### Setting the lattice parameter a of H5C9SClO (P-1) by varying the pressure

We search for the pressure that sets the lattice parameter a of H5C9SClO (P-1) to 3.725 Å within 0.010 Å. Each run uses rVV10 in the unnamed code. Calculations are available only at 0, 1, 2 and 3 GPa.

The initial setting is 2 GPa. It yields 3.644 Å. The result to date is too low. The next step follows from the fact that pressure usually shortens the lattice parameters. Setting 0 GPa gives 3.825 Å. We draw a straight line through the last two results. It reaches the target at about 1.1 GPa. At 1 GPa, the nearest option, we obtain 3.722 Å. The target, 3.725 Å, is thus met within the tolerance. In total the search took three runs.